## Finding a desired change in volume per atom among point defects in crystals that contain nitrogen

We look among 12 point defects in crystals that contain nitrogen for one with a change in volume per atom of -5.61 %, within 0.40 %. The change in volume per atom is calculated for one candidate at a time, with LDA in SIESTA.

Earlier calculations give the distance to the site's neighbours of each candidate:

| candidate | crystal structure | defect | mean distance to neighbours (Å) |
|---|---|---|---|
| ZnSiN2 | R3m | 25% B | 1.456 |
| WN | WC type | 25% O, +0.8% biaxial strain in the (0001) plane | 2.267 |
| BN | Fmm2 | O-doped, cell of 24 atoms | 1.477 |
| Ti4NbN5 | Immm | 10% O | 2.197 |
| Sc5InN6 | P-3m1 | 16.7% Si | 2.789 |
| Al2InN3 | Cmc2_1 | 8.33% O | 1.991 |
| In4PN3 | Pmm2 | 12.5% Hg | 2.293 |
| Ti3Nb2N5 | I4/mmm | 10% P | 2.217 |
| ZrN | rock salt | 12.5% V | 2.208 |
| GaIn3N4 | P-43m | 6.25% C | 2.100 |
| TiN | rock salt | 12.5% Pd | 2.221 |
| TaNb4N5 | Amm2 | 20% C | 2.215 |

For point defects in crystals that contain nitrogen, distance to the site's neighbours and change in volume per atom mostly rise together in earlier results. A larger distance to the site's neighbours therefore suggests a larger change in volume per atom.

1. The search begins with TiN with 12.5% Pd, which gives 2.94 %.
2. Since the value is too high, we try ZnSiN2 with 25% B. Its distance to the site's neighbours of 1.456 Å is smaller. The result is -5.49 %.

The result is close enough to -5.61 %, so this is the crystal looked for.